What pressure puts the basal-plane Drude plasma energy of LaC2 (I4/mmm) at 5.94 eV? Within 0.02 eV is good enough. We try settings one by one with PBEsol in SIESTA 5.4.2. Runs are possible at 0, 4, 8 and 12 GPa. That's the full list.

The first run is at 0 GPa, and it gives 5.51 eV. Too low at the extreme setting. So we can drop that end and look only the other way. 4 GPa is next. The result is 5.67 eV. A linear estimate from the last two runs says about 10.8 GPa. Closest available is 12 GPa. It gives 5.94 eV. That is close enough to 5.94 eV. The search is done after three runs.